Calculations with PBEsol in VASP 6.6.1 were used to find which of 11 crystals of space group Fm-3m that contain chlorine has an effective electron mass of 0.37 mₑ, within 0.02 mₑ. We calculated one candidate at a time.

The following table reports, for each candidate, the band gap obtained in earlier calculations.

| candidate | band gap (eV) |
|---|---|
| K2ScAuCl6 | 1.878 |
| Li6CdCl8 | 4.165 |
| CsTlCl3 | 0.729 |
| Rb2CuBiCl6 | 0.868 |
| Cs2LaAgCl6 | 3.595 |
| Li2PtCl6 | 1.488 |
| Cs2TlBiCl6 | 1.754 |
| Rb2AgBiCl6 | 1.572 |
| Cs2LiBiCl6 | 3.538 |
| Cs2NaScCl6 | 3.962 |
| CaLi6Cl8 | 5.941 |

In earlier results for crystals of space group Fm-3m that contain chlorine, crystals whose band gap is larger mostly have a larger effective electron mass. We rely on this trend when selecting candidates.

1. The first candidate was CaLi6Cl8, with an effective electron mass of 0.45 mₑ.
2. With the result above the target, we turned to Li6CdCl8, whose band gap of 4.165 eV is smaller. It yielded 0.45 mₑ.
3. To lower the result, the next candidate needed a smaller band gap. Cs2NaScCl6, with 3.962 eV, gave 2.67 mₑ.
4. The result for Cs2NaScCl6 moved away from the target, against the rule of thumb. So the band gap is not all that counts. Since the value was above the target, we chose a crystal with a smaller band gap. The choice was CsTlCl3, at 0.729 eV, which gave 0.26 mₑ.
5. A linear estimate based on the last two results points to a band gap of about 0.877 eV. The next candidate was therefore Rb2CuBiCl6, at 0.868 eV, which gave 0.38 mₑ.

It is therefore the crystal that was looked for. The search required five runs.